**Tuning the mean nearest-neighbour distance of SiC2N4 (Pn-3m) through the pressure**

In this exercise we ask at which pressure the mean nearest-neighbour distance of SiC2N4 (Pn-3m) reaches 1.261 Å, within 0.001 Å. We answer the question with r2SCAN+D4 calculations in the unnamed plane-wave code. Keep in mind that runs are available only at 0, 1, 2, 3 and 4 GPa, so the answer has to be one of these values.

A first run at 0 GPa gives a value of 1.267 Å. Our current result is too high, and we know that pressure usually brings the atoms closer together. This tells us which side of the range to search, and the next run, with 1 GPa, gives 1.264 Å. The linear estimate based on the last two runs is about 2.0 GPa. Since 2 GPa is the nearest setting we have, we run there and find 1.262 Å. Since the value now falls within the tolerance, no further runs are needed, and the search finishes after three runs.